## Finding the share of Sb replaced by P that gives GaSb (zinc blende) a target Young's modulus

The aim is to find the share of Sb replaced by P at which GaSb (zinc blende) has a Young's modulus of 74 GPa to within 3 GPa, using PBEsol in VASP. The settings open to us are limited to 0, 25, 50, 75 and 100 %.

The run at 75 % comes out at 113 GPa. Too high, but a single run gives no direction, so we added a run at 50 %. It gives 96 GPa. Linearly, the target should lie near 18 %. The closest setting available is 25 %, and it gives 85 GPa. The change was in the right direction but too small, so the next run is at 0 %, giving 76 GPa. Close enough to 74 GPa, so the search is complete.